For SiC2N4 (Pn-3m) I look for the biaxial strain in the (001) plane at which the volume per atom comes to 20.943 Å³, within 0.010 Å³, using PBEsol calculations in VASP. Runs are possible at 0, +1, +2 and +3 %, and at no other settings.

The first run, at 0 %, gives 21.197 Å³. My first run used a setting at one end of the range, and the value came out too high. That leaves settings on one side only, so I try +2 % next, which gives 21.085 Å³. The last step went the right way but not far enough, so I go on to +3 %. This gives 20.937 Å³. This is near enough to 20.943 Å³, and the search is finished. An interpolation between the runs puts the exact value of 20.943 Å³ at about +2.96 %.